At what biaxial strain in the (0001) plane does BaZrSi3O9 (P-6c2) have a mean nearest-neighbour distance of 1.7438 Å, within 0.0010 Å? This is determined by calculation, using PBE in Quantum ESPRESSO. For this study, calculations are possible at -4.5, -3, -1.5 and 0 % and at no other setting.

At 0 % the result is 1.7509 Å. The result stands too high, and stretching a crystal usually moves its atoms apart. On that basis -3 % is chosen next and gives 1.7408 Å. On a linear estimate the target lies at roughly -2.1 %, so the next run was at -1.5 %. It gives 1.7456 Å. The target of 1.7438 Å falls between the results for the neighbouring settings -3 % and -1.5 %. Neither is within tolerance, so the search closes with no setting found. The best available is -1.5 % at 1.7456 Å, and a straight-line estimate puts the target near -2.1 %.